Searching crystals that contain silicon for a wanted electronic permittivity

Sought is a crystal among 8 crystals that contain silicon whose electronic permittivity lies within 0.100 of 5.563. Calculations use PBE in the unnamed plane-wave code, one candidate after another.

Given data: the band gap of every candidate, taken from earlier calculations.

\begin{tabular}{lr}
\hline
candidate & band gap (eV) \\
\hline
Zr3Si3N8 (Imm2) & 0.981 \\
Zn2SiGeN4 (Pc) & 2.438 \\
SiSn3C4 (P-43m) & 1.595 \\
Rb2SiF6 (Fm-3m) & 6.952 \\
Si2GeN4 (Imma) & 1.853 \\
SiGe4SnN8 (P1) & 1.354 \\
ZnSiN2 (Pna2\_1) & 3.202 \\
Si5GeN8 (R-3m) & 2.389 \\
\hline
\end{tabular}

Among crystals that contain silicon, a larger band gap has mostly gone with a lower electronic permittivity in earlier results, so the search uses this as a guide. First comes SiGe4SnN8. Its electronic permittivity is 6.012. Too high. Next is SiSn3C4, chosen for its larger band gap of 1.595 eV, and it gives 9.490. Contrary to expectation, the value for SiSn3C4 lies further from the target. Clearly more than band gap matters, so the search goes on. Since the value is too high, the search moves to a larger band gap. The choice is ZnSiN2 (3.202 eV), which gives 5.188. Drawing a straight line through the last two results gives a band gap of about 3.062 eV for the target. Next, then, is Zn2SiGeN4 (2.438 eV), with 5.591. This is the crystal that was looked for, so the search ends here.